## Finding the strain along [0001] under uniaxial stress that gives VInO3 (R3c) a chosen volume per atom

At which strain along [0001] under uniaxial stress does the volume per atom of VInO3 (R3c) reach 10.90 Å³, within 0.01 Å³? Calculations with PBEsol in Quantum ESPRESSO 7.5 answer this. Calculations are available only at the following settings: -3.6, -2.4, -1.2 and 0 %.

The first run, at 0 %, gives 11.02 Å³.

The value so far is too high. Since stretching a crystal usually gives it more volume, the next setting should lie on the side this indicates, so we try -2.4 %. It gives 10.90 Å³.

This lies close enough to the target, and we stop here.